### Finding the strain along [11-20] under uniaxial stress at which Cd (hcp) reaches a set Fermi velocity

For Cd (hcp), the strain along [11-20] under uniaxial stress is sought that brings the Fermi velocity to 11.98 ×10⁵ m/s, within 0.01 ×10⁵ m/s, using PBEsol calculations in VASP. Calculations are available only at 0, +0.75, +1.5 and +2.25 %.

The search starts at 0 %, which gives 11.84 ×10⁵ m/s. The opening run, at an extreme setting, gave too low a value. That leaves settings on a single side. Next is +1.5 %, with a result of 12.07 ×10⁵ m/s.

Drawing a straight line through the last two points puts the target near +0.91 %. At +0.75 %, the nearest available setting, the value is 11.98 ×10⁵ m/s. The result lies close enough to 11.98 ×10⁵ m/s, within the tolerance, and the search is complete.